# Screening crystals of four elements for a target value of mean nearest-neighbour distance

Which of 11 crystals of four elements has a mean nearest-neighbour distance of 2.1577 Å, within 0.0400 Å? Calculations with SevenNet-0 in SevenNet 0.13.0 answer this, one candidate at a time.

For guidance we have the mean atomic mass of each candidate, which is known in advance and given in the following table.

```json
[
  {"candidate": "Al6NiCu4Ru", "structure": "P2/m", "mean atomic mass (u)": 48.0},
  {"candidate": "CdSn2Pb3Te6", "structure": "Cmmm", "mean atomic mass (u)": 144.8},
  {"candidate": "Cd4TeSeS2", "structure": "Pmmm", "mean atomic mass (u)": 90.0},
  {"candidate": "YSc4Al2N7", "structure": "Cm", "mean atomic mass (u)": 30.1},
  {"candidate": "CaCdC2O6", "structure": "R-3", "mean atomic mass (u)": 27.3},
  {"candidate": "Rb2SnPbF6", "structure": "P4/mmm", "mean atomic mass (u)": 61.1},
  {"candidate": "TiNbPb2O6", "structure": "P4/mmm", "mean atomic mass (u)": 65.1},
  {"candidate": "Cd2Fe6CN", "structure": "P4/mmm", "mean atomic mass (u)": 58.6},
  {"candidate": "Ge8Te3Se3S2", "structure": "Pmm2", "mean atomic mass (u)": 79.1},
  {"candidate": "MgCdW2O8", "structure": "P2", "mean atomic mass (u)": 52.7},
  {"candidate": "TiZnBi2O6", "structure": "Amm2", "mean atomic mass (u)": 62.7}
]
```

In earlier results for crystals of four elements, the mean atomic mass and the mean nearest-neighbour distance have mostly risen together, so that a higher mean atomic mass points to a larger mean nearest-neighbour distance. This serves as a guide for the search. Taking Al6NiCu4Ru as the first candidate, we obtain a mean nearest-neighbour distance of 2.4797 Å. As the last result is too high, we move to CaCdC2O6, whose mean atomic mass is lower at 27.3 u, and obtain 1.5124 Å. Taking the last two results as lying on a straight line, one expects the target near a mean atomic mass of 41.1 u. We therefore calculate YSc4Al2N7, whose mean atomic mass of 30.1 u is the closest left, and obtain 2.1247 Å. The value lies within the tolerance, so this is the crystal the search was meant to find.